We search 8 crystals of space group Pmc2_1 that contain selenium for a mean nearest-neighbour distance of 2.4547 Å, within 0.0100 Å. Each candidate is calculated in turn with LDA in CP2K. Each candidate is listed below with its known mean atomic mass.

| candidate | mean atomic mass (u) |
|---|---|
| MgZnSe2 | 61.9 |
| ZnCdSe2 | 83.9 |
| Zn2TeSe | 84.3 |
| Ti2SeS | 51.7 |
| MnNiSeS | 56.2 |
| Fe2SeS | 55.7 |
| Cd2SeS | 84.0 |
| Ge2SeS | 64.1 |

In earlier results for crystals of space group Pmc2_1 that contain selenium, the mean atomic mass and the mean nearest-neighbour distance mostly rise together. A higher mean atomic mass thus points to a larger mean nearest-neighbour distance. This guides the choice.

First comes Ge2SeS. Its result is 2.4727 Å. The value exceeds the target. A lower mean atomic mass is called for. MgZnSe2 has 61.9 u and gives 2.4563 Å. The crystal matches the target within the tolerance. The search ends.